Which of 11 crystals of space group Cm has a volume per atom of 22.688 Å³, within 0.700 Å³? The volume per atom is calculated with revTPSS in VASP 6.6.1, one candidate at a time.

Known for all candidates is the mean atomic mass, listed here:

\begin{tabular}{lr}
\hline
candidate & mean atomic mass (u) \\
\hline
Ga3InSbP3 & 67.33 \\
Al2Ga2InSb5 & 91.70 \\
SiGe & 50.36 \\
SiGe4Sn5 & 91.22 \\
Pb6Te2Se3S & 147.28 \\
Ta2NbN3 & 82.80 \\
Y2AlGa3N6 & 41.50 \\
ScGaIn2N4 & 50.04 \\
Ga3InAsP3 & 61.48 \\
Si2Ge3Sn5 & 86.76 \\
ZrWMoO8 & 45.36 \\
\hline
\end{tabular}

For crystals of space group Cm, earlier results show that the volume per atom is mostly larger when the mean atomic mass is higher, so the next candidate is chosen with that in mind.

Calculated first, Si2Ge3Sn5 gives a volume per atom of 27.500 Å³.

The result is too high. Next is Ga3InAsP3, whose mean atomic mass is lower at 61.48 u, and it gives 22.223 Å³.

This crystal meets the target within the tolerance, which ends the search.